The question is which of 11 crystals of space group P2/m has a Debye temperature of 430.7 K within 6.0 K. To answer it, we calculate the Debye temperature with EAM in LAMMPS 22 Jul 2025, taking the candidates one by one. We already know the mean atomic mass of all the candidates, and it is given in the following table.

```
candidate   mean atomic mass (u)
TiMo3                      83.93
Fe2Ni8PdPt                 73.56
NiMo3                      86.64
FeCo2Ni                    58.10
CoNiPt2                   126.95
Co2CuPt                    94.12
FeCo2Pt                    92.20
Al5Ni                      32.27
FeCo2Pd                    70.03
CoNiPt                    104.24
Ta7W                      181.31
```

Our choice is guided by earlier results for crystals of space group P2/m, in which a higher mean atomic mass mostly went along with a lower Debye temperature.

The first candidate is Ta7W, and the calculation gives a Debye temperature of 270.1 K.

As the last result is too low, we pick NiMo3, whose mean atomic mass of 86.64 u is lower, and find 416.5 K.

By a linear estimate from the last two results, the target should lie at a mean atomic mass of about 77.46 u. The candidate left that comes nearest is Fe2Ni8PdPt, with 73.56 u, and its result is 365.6 K.

The rule of thumb fails for Fe2Ni8PdPt, whose result lies further from the target, and this reminds us that the mean atomic mass is not the only influence. We carry on with the search. To raise the result, a candidate with a lower mean atomic mass is selected: Al5Ni (32.27 u), giving 433.1 K.

This crystal thus meets the target of 430.7 K within the tolerance, and the search is complete after four runs.